This search covers 17 crystals that contain antimony. The goal is a band gap of 0.32 eV within 0.04 eV, and we calculate candidates one at a time using mBJ in VASP 6.6.1. The geometries come from an earlier relaxation with r2SCAN.

Below is the mean atomic mass for all candidates, known before the search starts.

| candidate | structure | mean atomic mass (u) |
|---|---|---|
| Al3GaIn2Sb5As | Cm | 89 |
| Al8In2Sb5P5 | Cm | 60 |
| AgSbS2 | I4_1/amd | 73 |
| Ga2BSbAs2 | P3m1 | 70 |
| InSb | wurtzite | 118 |
| AlGa5Sb4As2 | Cm | 84 |
| SrCaGaSbO6 | I-4 | 42 |
| Al6Sb5P | Pm | 67 |
| Ge2Sb2Te4Se | Cm | 109 |
| In6SbAsP4 | Cm | 84 |
| TiIrSb | half-Heusler | 121 |
| Al3SbAsP | P3m1 | 51 |
| AlGaIn2Sb4 | P-4m2 | 102 |
| Al2Ga2Sb3As | R3m | 79 |
| Al8Sb3As2P3 | Pm | 51 |
| Al4Sb3P | Pmm2 | 63 |
| Ti4Co3IrSb4 | P-43m | 87 |

Among crystals that contain antimony, a higher mean atomic mass has mostly gone with a smaller band gap in earlier results. We use that to guide the choice.

We start with Al2Ga2Sb3As, which gives a band gap of 0.96 eV. The value lies above the target, and Al3GaIn2Sb5As, whose mean atomic mass of 89 u is higher, is tried next. The result is 0.90 eV. The result is too high, so the next mean atomic mass should be higher. AlGaIn2Sb4 has 102 u. It gives 0.72 eV. Being too high, this points towards a higher mean atomic mass. The candidate InSb, with a mean atomic mass of 118 u, gives 0.31 eV. That fits the target of 0.32 eV, so this crystal is the answer.